This section searches for the pressure at which K2AgWBr6 (Fm-3m) has a density of 4.84 g/cm³, within 0.03 g/cm³. The runs use PBEsol in VASP. The data set covers 0, 1, 2 and 4 GPa and no intermediate settings.

Starting at 0 GPa gives a value of 4.78 g/cm³. It is known that pressure raises the density. With the current value too low, the next setting is 1 GPa, and it gives 4.92 g/cm³. No setting meets the tolerance. The target of 4.84 g/cm³ lies between the results for 0 GPa and 1 GPa, which are neighbouring settings, but neither is close enough. The closer one is 0 GPa, with 4.78 g/cm³. A straight line between the two results reaches the target at about 0.4 GPa.